### CsRbNaYCl6 (F-43m): which biaxial strain in the (001) plane gave the maximum zone-centre phonon frequency without LO shift we were after

What we set out to find was the biaxial strain in the (001) plane that brought the maximum zone-centre phonon frequency without LO shift of CsRbNaYCl6 (F-43m) to 299.74 cm⁻¹ within 0.80 cm⁻¹, using PBEsol calculations in VASP. Only the settings -2.4, -1.6, -0.8 and 0 % are admissible for the calculations.

To begin with we ran at 0 %, and the result was 289.82 cm⁻¹. That first run, at the outermost setting, gave a value that was too low. Nothing lay past it, so we went the other way to -0.8 %, and the result was 294.22 cm⁻¹. The linear estimate from the last two runs put the target at about -1.80 %, so we went to -1.6 %, the nearest available setting. That gave 299.60 cm⁻¹. So we had hit the target within the tolerance and stopped.